**Screening films that contain nitrogen by ionisation energy**

There are 10 films that contain nitrogen to choose from, and the goal is an ionisation energy of 5.498 eV within 0.100 eV. Candidates are calculated in turn with HSE06 in the unnamed plane-wave code.

The table lists the band gap for each candidate, as obtained in earlier calculations.

<table>
<tr><th>candidate</th><th>crystal structure</th><th>film</th><th>band gap (eV)</th></tr>
<tr><td>CdCN2(11-20)</td><td>R-3m</td><td>12.3 Å</td><td>3.3</td></tr>
<tr><td>Ba3ZnN2O(110)</td><td>P4/mmm</td><td>14.4 Å</td><td>1.3</td></tr>
<tr><td>CdSiN2(010)</td><td>Pna2_1</td><td>10.0 Å</td><td>2.6</td></tr>
<tr><td>Ba2ZnAsN(010)</td><td>P2_1/m</td><td>8.3 Å</td><td>1.3</td></tr>
<tr><td>SrN6(010)</td><td>Fddd</td><td>8.6 Å</td><td>4.8</td></tr>
<tr><td>Hf2CN4(10-11)</td><td>P-3m1</td><td>14.2 Å</td><td>3.7</td></tr>
<tr><td>TaZn2N3(100)</td><td>Cmc2_1</td><td>14.6 Å</td><td>3.5</td></tr>
<tr><td>HC2N3(110)</td><td>Cmc2_1</td><td>3.9 Å</td><td>4.0</td></tr>
<tr><td>La2SeNF(110)</td><td>C2/m</td><td>11.4 Å</td><td>3.0</td></tr>
<tr><td>CdGeN2(010)</td><td>Pna2_1</td><td>3.4 Å</td><td>2.4</td></tr>
</table>

The choice follows a trend seen in earlier results for films that contain nitrogen: those with a larger band gap mostly have a higher ionisation energy as well.

1. For Ba2ZnAsN(010), the first candidate, the result is 3.198 eV.
2. That is too low, so the next pick has a larger band gap: La2SeNF(110), with 3.0 eV. It gives 5.092 eV.
3. Too low. The next candidate is CdCN2(11-20), whose band gap is larger at 3.3 eV, and it gives 5.563 eV.

With this result inside the tolerance, the search is complete after three runs.